The task: find the biaxial strain in the (001) plane at which Ta2O5 (Cmmm) has an in-plane stress of -4.85 GPa, give or take 0.80 GPa. Each trial is a MACE-MPA-0+D3(BJ) calculation run in MACE. The available settings are limited to -1.6, -0.8, +0.8 and +1.6 %.

As a starting point we take -1.6 %, which gives -9.05 GPa. The current value is too low, and more stretching needs more tensile stress. Both together point to -0.8 % as the next setting. Running it gives -4.32 GPa. That is close enough to the target of -4.85 GPa, and we can stop.